### A search among crystals of space group I-4m2 for a chosen transverse speed of sound

Among 10 crystals of space group I-4m2, I wanted to find one with a transverse speed of sound of 3.416 km/s, allowing 0.040 km/s. Rather than calculating all of them, I computed the transverse speed of sound with LDA in VASP for one candidate after another. The table below gives the mean atomic mass of every candidate, which was known before the search began.

```
candidate,mean atomic mass (u)
In3AsP2,80.22
Ga3AsP2,57.67
ZrGeO4,37.98
Al5SbAs2P2,46.85
Ga3As2P,65.00
TaNbB2O8,35.29
In5SbAs2P2,90.77
GaIn2P3,65.38
LuTaO4,69.99
Ga5SbAs2P2,68.22
```

Among crystals of space group I-4m2, a higher mean atomic mass has mostly gone together with a lower transverse speed of sound in earlier results, and I let this guide my choice.

For In5SbAs2P2, the first candidate, I obtain 2.257 km/s. As the value is too low, I went on to GaIn2P3, whose mean atomic mass of 65.38 u is lower. The calculation gives 2.869 km/s. A linear estimate from the last two results places the target near a mean atomic mass of 42.69 u. The closest remaining candidate is Al5SbAs2P2 (46.85 u), which gives 3.410 km/s. This is the crystal I was looking for, so the search ends here, after three runs.